Matching a required band gap within crystals that contain sulfur

A band gap of 2.4 eV, to within 0.1 eV, is sought among 12 crystals that contain sulfur. One candidate at a time is calculated with GLLB-SC in GPAW. Prior to these calculations, all structures were relaxed using PBEsol.

For each candidate, the mean atomic mass is available in advance, as shown below.

```
candidate          mean atomic mass (u)
MgZn3S4 (Pm)                       43.6
Hf4TeS7 (R3m)                      88.8
Ba3SeS2 (P-6m2)                    92.5
MgCdTeS (P3m1)                     74.1
ZnCd7S8 (P3m1)                     69.3
InAgS2 (I-42d)                     71.7
RbLiS (P4/nmm)                     41.5
ZrS2 (P4_2/nmc)                    51.8
Pb6Te3Se2S (P3m1)                 151.3
Zn3Cd3SeS5 (Cm)                    64.4
ZnBeS2 (R3m)                       34.6
Mg3CdSeS3 (Pmm2)                   45.1
```

For crystals that contain sulfur, a smaller band gap has mostly been found together with a higher mean atomic mass in earlier results, and candidates are chosen on this basis. The first crystal calculated is Mg3CdSeS3, with a band gap of 3.9 eV. The value exceeds the target. Next, MgCdTeS is chosen for its higher mean atomic mass (74.1 u), and 1.6 eV is obtained. A straight line through the last two results puts the target at a mean atomic mass of about 64.0 u. Of the candidates left, Zn3Cd3SeS5 comes nearest, at 64.4 u. It gives 2.6 eV. By a straight line through the last two points, the target lies near a mean atomic mass of 66.3 u. ZnCd7S8, with 69.3 u, comes closest and gives 2.5 eV. The crystal looked for is thus identified, its result matching the target of 2.4 eV.